### Finding the share of Se replaced by Te that gives Cd2SeS (P3m1) a chosen Debye temperature

Calculations with PET-OMat-S+D3(BJ), run in UPET, can tell us at which share of Se replaced by Te the Debye temperature of Cd2SeS (P3m1) comes to 179.1 K, within a tolerance of 1.0 K. Only the following settings can be computed: 0, 33.3, 66.7 and 100 %.

At 100 %, the starting point, the result is 161.6 K.

The first run already used a setting at one end of the available range, and its result came out too low. That leaves only settings on one side to try, so the next run uses 66.7 %. It gives 164.0 K.

Continuing in the same direction, to 33.3 %, gives 178.9 K, since the previous step had not gone far enough.

This result is within the tolerance, which brings the search to an end.